### Target strain normal to the plane of YN (rock salt) reached through the biaxial strain in the (110) plane

At which biaxial strain in the (110) plane does the strain normal to the plane of YN (rock salt) come to -0.76 %, within 0.08 %? This is determined with SOGGA in VASP. No settings other than -1.6, -0.8, +0.8 and +1.6 % were considered in the runs.

At -1.6 %, the first run yields 0.86 %. It is known that a crystal that is stretched in a plane usually gets thinner across it. As the current value is too high, +0.8 % is run next and gives -0.40 %.

Linear estimation from the last two results gives about +1.49 %. At +1.6 %, the nearest setting available, -0.77 % is obtained. The target of -0.76 % is met within the tolerance, and the search is stopped.